This search varies the pressure for Sc2AlInN4 (Pmmm). The target lattice parameter b is 4.40 Å, within 0.01 Å. Each run is a calculation with PBEsol in VASP. Runs are possible only at 0, 5, 10, 15 and 20 GPa.

The first run, at 0 GPa, gives 4.47 Å.

The value so far is too high. Since pressure usually shortens the lattice parameters, the next setting is 5 GPa. It gives 4.43 Å.

A straight line through the last two runs reaches the target at about 8.7 GPa. The nearest available setting is 10 GPa. It gives 4.40 Å.

This is within the tolerance. The search ends.